The goal is to find, among 9 crystals of space group I4/mmm, one with a transverse speed of sound of 1.49 km/s ± 0.10 km/s. Each candidate is calculated with PBE in CP2K.

Previous calculations provide the mean nearest-neighbour distance of every candidate, as listed below.

```
candidate  mean nearest-neighbour distance (Å)
CrReW2O12                               1.8521
TaRe2                                   2.7362
Zr2N2O                                  2.0550
YPd2Si2                                 2.5505
Sr5Pb3                                  3.7752
TiAl3                                   2.7183
TiW2                                    2.7210
TaSi2                                   2.6855
SrGa2Pd2                                2.7329
```

For crystals of space group I4/mmm, earlier results link a larger mean nearest-neighbour distance to a lower transverse speed of sound in most cases. This trend guides which candidate is tried next.

For TiW2, the first candidate, the calculated transverse speed of sound is 2.14 km/s. Above the target, so the search turns to a larger mean nearest-neighbour distance. TaRe2, at 2.7362 Å, yields 2.73 km/s. Contrary to the rule of thumb, TaRe2 moved the result away from the target. The mean nearest-neighbour distance alone does not decide. Since the value is too high, we choose Sr5Pb3, whose mean nearest-neighbour distance is larger at 3.7752 Å. The result is 1.52 km/s. It is the crystal that was looked for, found after three runs.